The aim is to find the biaxial strain in the (110) plane at which FePd3 (Cu3Au type) has a density of 10.856 g/cm³ (tolerance 0.010 g/cm³). Calculations were run with MEAM in LAMMPS 22 Jul 2025. The available settings are limited to 0, +0.8, +1.6 and +2.4 %.

A first calculation at +2.4 % returns 10.679 g/cm³. It is known that stretching a crystal usually lowers its density. As the value at this point was too low, +1.6 % was chosen next and returned 10.773 g/cm³.

Drawing a straight line through the last two results puts the target near +0.89 %. At +0.8 %, the nearest setting available, the value is 10.862 g/cm³. This is within the tolerance of the target, so the search ends here.

The table below lists every run described above, in the order in which they were carried out.

| strain (%) | density (g/cm³) |
|---|---|
| 2.4 | 10.679 |
| 1.6 | 10.773 |
| 0.8 | 10.862 |